The search looks among 10 crystals that contain zinc for one with a formation energy of −0.631 eV/atom, to within 0.080 eV/atom. Candidates are calculated one after the other with PBEsol in SIESTA. The following values of mean nearest-neighbour distance come from earlier calculations on the candidates.

```
candidate,mean nearest-neighbour distance (Å)
ZnCdSn4O6 (Cm),2.15
MgZnF4 (P-42_1m),2.01
Mg5ZnAl2 (Amm2),2.95
K4ZnP2 (R-3m),2.82
Zn3CdSe2S2 (R3m),2.40
ZnGeSeC (I2_12_12_1),2.11
Zn6Cd2Se3S5 (P3m1),2.39
Zn3Te2Se (Immm),2.72
Zn2CdHg2Te5 (Imm2),2.74
Zn2SiSnO6 (R3),1.87
```

Earlier results for crystals that contain zinc show that those with a larger mean nearest-neighbour distance mostly have a higher formation energy. This guides the choice of the next candidate. Starting with MgZnF4, the formation energy comes out at −3.034 eV/atom. To bring the value up, a crystal with a larger mean nearest-neighbour distance is chosen: Mg5ZnAl2, at 2.95 Å. It gives 0.020 eV/atom. By a linear estimate from the last two results, the target lies near a mean nearest-neighbour distance of 2.75 Å. The closest remaining candidate is Zn2CdHg2Te5 (2.74 Å), which gives −0.224 eV/atom. Joining the last two results with a straight line points to a mean nearest-neighbour distance of roughly 2.39 Å. Of those left, Zn6Cd2Se3S5, at 2.39 Å, is nearest. It gives −0.682 eV/atom. This crystal is the one that was looked for, so the search ends after four runs.